**Search for a given effective hole mass among crystals that contain hafnium**

For 9 crystals that contain hafnium, the effective hole mass is calculated successively with PBE in VASP until one is found with a value of 0.63 mₑ, within 0.09 mₑ.

The table below lists the band gap of every candidate, taken from earlier calculations.

```
candidate   structure  band gap (eV)
Zr3HfSe8        P-4m2           0.38
Hf2Pt2SeS7         Cm           0.60
Zr2HfGeO8       P-4m2           1.01
Hf4SN4O            Cm           3.03
ZrHfNi2Sn2        R3m           0.42
HfSnS4           Imma           0.35
LiLaZrHfO6        I-4           3.72
HfSn5C6          P31m           1.63
HfTeO4           Cmmm           1.38
```

The choice of candidates rests on earlier findings for crystals that contain hafnium, according to which their band gaps and effective hole masses mostly increase together.

The first calculation concerns Hf4SN4O and yields an effective hole mass of 2.82 mₑ. The value lies above the target. The next candidate is therefore HfSnS4, with a smaller band gap of 0.35 eV, and its calculation yields 0.46 mₑ. A linear estimate based on the last two calculations gives a band gap of approximately 0.54 eV. The search continues with Hf2Pt2SeS7, whose band gap of 0.60 eV is the nearest available, and obtains 1.17 mₑ. Joining the last two results by a straight line indicates a band gap of roughly 0.41 eV for the target. The nearest remaining candidate is ZrHfNi2Sn2 (0.42 eV), which gives 0.59 mₑ. This crystal is therefore the one sought, and the search concludes.